The aim is to find, among 14 crystals that contain gallium, a crystal whose minimum direct gap comes to 0.64 eV within 0.07 eV. The minimum direct gap of one candidate at a time is calculated with PBEsol+D3 in GPAW.

The following table lists the candidates together with their mean nearest-neighbour distance, which earlier calculations had already provided.

| candidate | mean nearest-neighbour distance (Å) |
|---|---|
| AlGaInN3 (P3m1) | 1.953 |
| Ga3AsP2 (P3m1) | 2.375 |
| GaBP2 (R3m) | 2.068 |
| LiGaS2 (R3m) | 2.377 |
| AlGaInP3 (P3m1) | 2.388 |
| GaInP2 (P-4m2) | 2.416 |
| GaAlAs2 (P-4m2) | 2.447 |
| GaSe (P6_3/mmc) | 2.441 |
| GaAlP2 (P-4m2) | 2.359 |
| AlGa2N3 (Cm) | 1.921 |
| GaIn2P3 (I-4m2) | 2.453 |
| Ga3InSe4 (P3m1) | 2.490 |
| Al5GaN6 (P3m1) | 1.900 |
| GaAlSb2 (P-4m2) | 2.641 |

For crystals that contain gallium, earlier results show that the mean nearest-neighbour distance and the minimum direct gap mostly move in opposite directions, with a larger mean nearest-neighbour distance usually meaning a smaller minimum direct gap. This pattern guided which candidates were tried.

1. The search starts with GaBP2, whose minimum direct gap comes out at 1.13 eV.
2. To bring the value down, the search turns to GaAlP2, which has a larger mean nearest-neighbour distance of 2.359 Å. Its result is 1.56 eV.
3. The result for GaAlP2 moved away from the target, against the rule of thumb, which shows that the mean nearest-neighbour distance is not all that matters. The search continues from here. Being above the target, this calls for a larger mean nearest-neighbour distance. The next candidate is therefore GaAlSb2, whose mean nearest-neighbour distance of 2.641 Å leads to 0.61 eV.

That result matches the target of 0.64 eV, so this crystal is the one that was sought.